This search looked for a crystal among 9 crystals of space group Amm2 that contain gold whose volume per atom came to 19.183 Å³ within 0.300 Å³, calculating each candidate in turn with SevenNet-0 in SevenNet. The known values of mean atomic mass for the candidates were:

| candidate | mean atomic mass (u) |
|---|---|
| Cu5AuSn2 | 94 |
| Au2PbAsP | 141 |
| YVCoAu | 99 |
| FeAuSe2 | 103 |
| MgCoAu | 93 |
| Au2PbSbP | 151 |
| Ag2Au2SeO | 117 |
| Ag2Au2SeS | 120 |
| Na2CuAuO4 | 46 |

The choice of candidates followed earlier results for crystals of space group Amm2 that contain gold, in which a higher mean atomic mass mostly came with a larger volume per atom.

1. Calculation began with Ag2Au2SeO, whose volume per atom came out at 21.554 Å³.
2. The result exceeded the target, and YVCoAu, whose mean atomic mass was 99 u, was chosen for its lower mean atomic mass. It gave 19.131 Å³.

This crystal met the tolerance, and the search stopped after two runs.